The mean nearest-neighbour distance of InNi2Au2Pd2Ge (P3m1) depends on the pressure, and the task is to find the setting at which it equals 2.582 Å within 0.001 Å. All calculations use PBEsol in VASP 6.6.1. Only the settings 0, 1.5, 3 and 6 GPa are available for the runs.

Starting at 3 GPa, the calculation returns 2.570 Å. Pressure usually brings the atoms closer together, as is known from physics. With the current value too low, this fixes the side on which the next setting lies, and 1.5 GPa was therefore run. Its result was 2.576 Å. By a linear estimate from the two most recent runs, the target lies at about 0.0 GPa. The calculation at the nearest available setting, 0 GPa, gives 2.582 Å. This result lies close enough to the target, so no further runs are needed.